We want the biaxial strain in the (001) plane at which Si3GeSnC3 (Cm) has a density of 4.59 g/cm³, to within 0.01 g/cm³. To find it we run PET-OMAD-S in UPET at several settings. The setup allows runs at 0, +0.75, +1.5 and +2.25 % and at nothing in between.

Our first setting is 0 %. It gives 4.64 g/cm³. The value so far is too high. Since stretching a crystal usually lowers its density, the next setting to try is +1.5 %, which gives 4.54 g/cm³. A linear estimate from the last two runs points to about +0.75 %. We run at the closest available setting, +0.75 %, and get 4.59 g/cm³. That is within the tolerance, so the search ends here.